Which of 11 crystals of space group R-3m has a density of 5.1 g/cm³, within 0.3 g/cm³? We calculate the density one candidate at a time with SevenNet-0 in SevenNet. The mean atomic mass of each candidate is known beforehand and is shown below.

| candidate | mean atomic mass (u) |
|---|---|
| MgCuO2 | 30 |
| CoRu | 80 |
| ScGaN2 | 36 |
| Zn2AlIn3O8 | 45 |
| AlNi | 43 |
| NaLiAs2F12 | 25 |
| Nb7Co6 | 77 |
| Ti4C3O | 30 |
| NaScF4 | 24 |
| HfTaC2 | 96 |
| RbLuO2 | 73 |

Past results for crystals of space group R-3m point the way: a higher mean atomic mass has mostly come with a higher density, and the choice follows from that. The search begins with CoRu. Its density is 10.7 g/cm³. The result is too high, so the next mean atomic mass should be lower. ScGaN2 has 36 u. It gives 5.6 g/cm³. The value lies above the target, and MgCuO2, whose mean atomic mass of 30 u is lower, is tried next. The result is 5.1 g/cm³. The calculation for MgCuO2 gives 5.1 g/cm³ and meets the target. The search took three runs.